The question in this part is which of 13 crystals that contain sulfur has a density of 2.599 g/cm³, within 0.100 g/cm³, where the density is calculated for one candidate at a time with r2SCAN in GPAW. The following table gives the mean atomic mass of each candidate, which was known before the search.

\begin{tabular}{lrr}
\hline
candidate & structure & mean atomic mass (u) \\
\hline
AlGaAg2S4 & I-4 & 55.09 \\
Cd3TeS2 & P3m1 & 88.16 \\
Zr2Hf2SeS7 & Cm & 70.23 \\
SnPb3Se2S2 & Pmm2 & 120.30 \\
K2Hg3Ge2S8 & C2 & 72.11 \\
AlCdS2Cl & P2/m & 47.79 \\
Hf3P2S3 & P-62m & 86.70 \\
GeBi2S4 & I-4m2 & 88.40 \\
Zn2SeS & P-4m2 & 60.45 \\
Zn2Cd2Te2SeS & Pmm2 & 90.23 \\
CdSnTeS & R3m & 97.69 \\
K2CdSiS4 & I-42m & 43.37 \\
Hf2Sn2TeS7 & Cm & 78.87 \\
\hline
\end{tabular}

For crystals that contain sulfur, earlier results indicate that a higher mean atomic mass usually goes together with a higher density. This helped in deciding which candidate to try.

The first calculation was done for Zr2Hf2SeS7, and the result is 4.901 g/cm³.

The value is above the target, so the search moves to a candidate with a lower mean atomic mass. This is K2CdSiS4, whose mean atomic mass is 43.37 u, and it gives 2.577 g/cm³.

This meets the target of 2.599 g/cm³ within the tolerance, so the search ends with this crystal after two runs.